This search looks for a crystal with a Debye temperature of 583.53 K, within 20.00 K, among 14 crystals that contain tungsten. Each candidate is calculated separately with PET-MAD-S 1.6 as implemented in UPET.

For each candidate, the mean nearest-neighbour distance from earlier calculations is given in the following table.

| candidate | structure | mean nearest-neighbour distance (Å) |
|---|---|---|
| TaNb2AlW4 | P4/mmm | 2.775 |
| ThLaW2B8 | Amm2 | 2.047 |
| Zr2WMo3N6 | Cm | 2.176 |
| W2MoO9 | Cmmm | 1.896 |
| HfWSiGeO8 | P-1 | 1.842 |
| Ti3WN4 | P-3m1 | 2.145 |
| Ta3WC4 | C2/c | 2.180 |
| Ti3W5 | Im-3m | 2.748 |
| Cs2TiWCl6 | P-3m1 | 2.700 |
| WS2O | P6/mmm | 2.119 |
| HfTaW2N4 | Cm | 2.182 |
| AgW3 | P2/m | 2.683 |
| HfTiW2O8 | Pmmm | 1.982 |
| VWC2 | P-6m2 | 2.044 |

Among crystals that contain tungsten, a larger mean nearest-neighbour distance has in earlier results mostly gone with a lower Debye temperature, and the choice is made accordingly.

Ta3WC4 is calculated first. Its Debye temperature is 480.36 K.

With the value too low, the next choice is HfTiW2O8, whose mean nearest-neighbour distance of 1.982 Å is smaller. The calculation gives 483.76 K.

The result is too low. The next candidate therefore has a smaller mean nearest-neighbour distance: HfWSiGeO8, at 1.842 Å, which gives 662.68 K.

Joining the two latest results by a straight line gives a mean nearest-neighbour distance of roughly 1.904 Å for the target. Among those left, W2MoO9, with 1.896 Å, lies nearest. Its result is 594.11 K.

This lies within the tolerance, which identifies this crystal as the one sought.